**Finding a crystal with a chosen band gap among crystals of space group I-4m2**

Among 15 crystals of space group I-4m2, we search for one with a band gap of 0.387 eV within 0.090 eV, calculating each candidate separately with PBEsol in FLEUR MaX-R8.1. Before these calculations, the structures were relaxed with a different method, r2SCAN.

The candidates and their known mean atomic masses are listed in the table.

| candidate | mean atomic mass (u) |
|---|---|
| SiGe2 | 57.78 |
| AlGa2AsP2 | 50.55 |
| Ge5Pb | 95.06 |
| Al2InAs2N | 55.44 |
| Al2BP3 | 26.28 |
| MgGaIn2 | 80.92 |
| NbAlO4 | 30.65 |
| SiGe | 50.36 |
| Al3As2P | 43.63 |
| CdHg4Te5 | 155.28 |
| ZrTiO4 | 33.85 |
| TiSnO4 | 38.43 |
| In2BP3 | 55.56 |
| ScAl2InN4 | 33.72 |
| Al3AsP2 | 36.30 |

For crystals of space group I-4m2, earlier results show that a higher mean atomic mass mostly goes with a smaller band gap, and the choice of candidates followed this trend.

We start with CdHg4Te5, which gives a band gap of 0.000 eV. Since the value is too low, the next candidate is Ge5Pb, with a lower mean atomic mass of 95.06 u. Its result is 0.000 eV. Because this is too low, we move to a lower mean atomic mass and calculate MgGaIn2, whose mean atomic mass is 80.92 u. This gives 0.000 eV. This is too low, so a crystal with a lower mean atomic mass is next: SiGe2, whose mean atomic mass is 57.78 u. It gives 0.419 eV. The search stopped here, since this crystal gives the required value within the tolerance.